At which biaxial strain in the (001) plane does HfP2S6 (Fdd2) have a strain normal to the plane of 0.21 %, within 0.03 %? To find out, we run PET-MAD-S 1.6 calculations in UPET at several settings. Calculations are available only at -1, -0.5, +0.5 and +1 %, so the answer has to be chosen from among these settings.

A first calculation at −1 % yields 0.38 %.

We know that a crystal that is stretched in a plane usually gets thinner across it. With the value so far too high, this tells us to continue with +0.5 %, and that run yields −0.14 %.

A straight line through the last two runs reaches the target at about −0.51 %. The nearest available setting is −0.5 %, which gives 0.21 %.

This is within the tolerance, so the search ends here after three runs.